We look for a crystal among 12 crystals that contain tantalum whose volume per atom is 14.064 Å³, to within 0.200 Å³. Each candidate is calculated in turn with MACE-MPA-0, using MACE 0.3.16.

For all candidates, the mean atomic mass is known in advance. The values are as follows.

| candidate | structure | mean atomic mass (u) |
|---|---|---|
| TaNb5Co4Cu2 | I4/mmm | 84.03 |
| TiTaIr2 | P4/mmm | 153.31 |
| TaAg2SbO6 | R-3 | 61.44 |
| TaAl | P4/mmm | 103.97 |
| TaPt2 | I4/mmm | 190.37 |
| Ta2Si3Ge | Amm2 | 86.46 |
| ScTaO4 | Cmmm | 48.32 |
| TaPbAsO6 | P312 | 62.12 |
| LiTaO3 | R3 | 47.18 |
| Ba2TaNbO6 | P4/mmm | 64.45 |
| Y2Ta2O9 | C2/m | 52.59 |
| MgTaZnRe | F-43m | 114.21 |

For crystals that contain tantalum, previous results indicate that the volume per atom is mostly larger where the mean atomic mass is higher. This trend is used to choose candidates. A first calculation, for TaAl, yields 16.666 Å³. To bring the value down, we go to a lower mean atomic mass. The candidate LiTaO3, at 47.18 u, gives 12.080 Å³. A straight line through the last two results places the target at a mean atomic mass of about 71.75 u. The closest remaining candidate is Ba2TaNbO6 (64.45 u), which gives 14.233 Å³. This is the crystal that was looked for, so the search ends here.